Goal: find the pressure at which the minimum direct gap of FeC5O5 (C2/c) reaches 3.554 eV, within 0.008 eV. Calculations with LDA+U in VASP 6.6.1 are used to answer this. Structures were relaxed beforehand with HSE06+D3. Only 0, 1, 2 and 3 GPa are available as settings for the runs.

At 0 GPa, the first calculation returns 3.643 eV. With the starting run at the edge of the range and its value too high, all remaining candidates lie on one side. Result for 1 GPa: 3.573 eV. That step went the right way but not far enough, so the next run goes further, to 2 GPa. It gives 3.531 eV. Neither 1 GPa nor 2 GPa comes within tolerance of the target, although the two neighbours bracket 3.554 eV. Of the two, 1 GPa is closer, at 3.573 eV. By linear interpolation the target would sit at about 1.5 GPa.